# A screen of crystals of three elements for a chosen band gap

Using VASP 6.6.1 with SG4, we go through 11 crystals of three elements, one at a time, to find a band gap of 3.360 eV within 0.050 eV. Here is the mean nearest-neighbour distance of each candidate, as found in earlier calculations.

| candidate | mean nearest-neighbour distance (Å) |
|---|---|
| Sc2ZnGa (P4/mmm) | 2.866 |
| ZnHg3Te4 (P-43m) | 2.711 |
| LaTaO4 (Cmc2_1) | 2.021 |
| Mg3HgTe4 (P-43m) | 2.788 |
| CaGeO3 (cubic perovskite) | 2.024 |
| BaSnO3 (cubic perovskite) | 2.233 |
| HfCdN2 (I4_1/amd) | 2.200 |
| Al6As5N (P31m) | 2.216 |
| MgGeSb2 (I-42d) | 2.682 |
| In2SeS (P4/nmm) | 2.768 |
| ScIn3C3 (P6_3/mmc) | 2.264 |

In earlier results for crystals of three elements, mean nearest-neighbour distance and band gap mostly move in opposite directions: a larger mean nearest-neighbour distance tends to mean a smaller band gap. Our first calculation is for In2SeS, and it gives a band gap of 0.000 eV. We need to go up, so we try a smaller mean nearest-neighbour distance: LaTaO4 at 2.021 Å, which gives 3.338 eV. That meets the target of 3.360 eV, and this crystal is the one we were after.